For GaAlAs2 (R3m), the lattice parameter a depends on pressure. Which value gives 3.946 Å, within 0.002 Å? LDA calculations in CP2K 2026.2 decide. Only a limited set of settings is available. It consists of 0, 0.5, 1, 1.5 and 2 GPa.

At 0 GPa, the first run gives 3.980 Å. Here the result is too high. It is known that pressure usually shortens the lattice parameters. Following this, we try 1 GPa. It yields 3.963 Å. By a straight line through the last two points, the target lies at about 2.00 GPa. The run at 2 GPa, the nearest setting, gives 3.946 Å. Close enough. The target of 3.946 Å is reached, and the search ends after three runs.

Here are the runs, in the order in which they were carried out.

| pressure (GPa) | a (Å) |
|---|---|
| 0 | 3.980 |
| 1 | 3.963 |
| 2 | 3.946 |